**Which of the crystals that contain indium has the wanted effective electron mass?**

The task is to find, among 10 crystals that contain indium, a crystal whose effective electron mass is 0.411 mₑ, to within 0.020 mₑ. Each candidate is calculated in turn with r2SCAN in VASP 6.6.1.

Each candidate's band gap has been calculated before, and the values are summarised below.

| candidate | structure | band gap (eV) |
|---|---|---|
| GaInAsP | Pmm2 | 0.72 |
| GaIn5P6 | P-4m2 | 1.11 |
| In2BP3 | Imm2 | 0.52 |
| Y2ScInO6 | R3 | 4.49 |
| AlIn4As4P | Cm | 0.63 |
| MgAl3InCdS8 | R3m | 2.30 |
| LuScIn2O6 | I-42m | 2.26 |
| GaIn3Tl4Se8 | P-42m | 0.99 |
| Sc3AlInN5 | Imm2 | 1.25 |
| In2Pb3O6 | I4/mmm | 1.62 |

Earlier results for crystals that contain indium show that those with a larger band gap mostly have a larger effective electron mass, and this guides the choice of candidates.

The search starts with GaIn5P6, which gives 0.085 mₑ. Below the target: a larger band gap is needed, and MgAl3InCdS8, at 2.30 eV, gives 0.395 mₑ. With this result the search ends: this crystal is the one that was looked for.